**Tuning the lattice parameter b of MgZn3O4 (Cmc2_1) by share of Zn replaced by Cd**

For MgZn3O4 (Cmc2_1), the share of Zn replaced by Cd is adjusted until the calculated lattice parameter b lies within 0.030 Å of 11.378 Å. All runs use PBEsol in SIESTA 5.4.2. Runs can be performed at 0, 16.7, 66.7, 83.3 and 100 %, and at no other setting.

Run 1: at 66.7 %, result 12.028 Å. Too high. With one point the direction is undetermined, so the next run is at 0 %: 11.295 Å. With the target enclosed between the values at 0 % and 66.7 %, the next setting is 16.7 %, which lies between them. It yields 11.456 Å. Between the neighbouring settings 0 % and 16.7 % the result passes 11.378 Å, yet both results lie outside the tolerance. The best available setting is 16.7 %, giving 11.456 Å. A linear estimate puts the target at roughly 9 %.